Target: an effective electron mass of 1.471 mₑ for NaLiTaNbO6 (R3), within 0.009 mₑ. The biaxial strain in the (0001) plane is varied. Runs use PBE in CP2K. Runs are available only at -2.4, -1.6, -0.8 and 0 %.

At 0 %, the first run gives 1.363 mₑ. First run: extreme setting, value too low. Remaining settings lie on one side. Run at −0.8 % gives 1.413 mₑ. The last two runs, joined by a straight line, point to about −1.73 %. The closest available setting is −1.6 %, which gives 1.471 mₑ. This meets the target of 1.471 mₑ. No further runs.

All runs are listed below in the order in which they were made.

```
strain (%)	electron mass (mₑ)
0	1.363
-0.8	1.413
-1.6	1.471
```